Calculations with G0W0@r2SCAN in VASP are used to find which of 11 crystals of three elements has a band gap of 1.5 eV, within 0.2 eV. They are made for one candidate at a time. The crystal structures had been relaxed beforehand with another method, HSE06+D3.

For every candidate the mean atomic mass is already known, and the table below lists it.

```
candidate        mean atomic mass (u)
CuCN (R3m)                      29.85
Ga8Se5S3 (P3m1)                 65.55
GaBN2 (P-6m2)                   27.14
In8Se7S (R3m)                   93.96
AuCN (R3m)                      74.33
FeC5O5 (C2/c)                   17.81
In2TeSe (P-3m1)                109.05
AgCN (R3m)                      44.63
GaHgCl4 (P-1)                   68.69
Mo4Se7S (R3m)                   80.72
AlSbI6 (C2/m)                  113.77
```

For crystals of three elements, previous results indicate that the mean atomic mass and the band gap tend to move in opposite directions, those with a higher mean atomic mass mostly having a smaller band gap. We use this to pick candidates.

We begin with GaBN2 and obtain 3.0 eV.

To bring the value down, we move to a higher mean atomic mass and take AgCN, at 44.63 u. The calculation gives 5.8 eV.

Contrary to the rule of thumb, AgCN lies further from the target. Evidently the mean atomic mass is not the whole story, and we continue. Since the value is too high, the next candidate is In2TeSe, with a higher mean atomic mass of 109.05 u. Its result is 1.1 eV.

A linear estimate from the last two results places the target near a mean atomic mass of 103.57 u. The closest candidate left is In8Se7S, with 93.96 u. It yields 1.4 eV.

Its result lies within the tolerance of the target, so this is the crystal sought, found after four runs.